Using CHGNet 0.3.0 in the chgnet package, I looked for the biaxial strain in the (001) plane that brings the density of AlFe2B2 (Cmmm) to 5.720 g/cm³, to within 0.006 g/cm³. Keep in mind that we can run it at 0, +0.8, +1.6 and +2.4 %, and at no other setting.

Starting at 0 %, the result was 5.838 g/cm³. The value so far is too high. Since stretching a crystal usually lowers its density, the next setting belongs on the side that corrects this, so I tried +1.6 %, which gives 5.747 g/cm³. Drawing a straight line through the last two results puts the target at roughly +2.07 %. The closest setting I could use was +2.4 %, and it gave 5.717 g/cm³. This result is close enough to 5.720 g/cm³, so no further runs are needed. The search took three runs in total.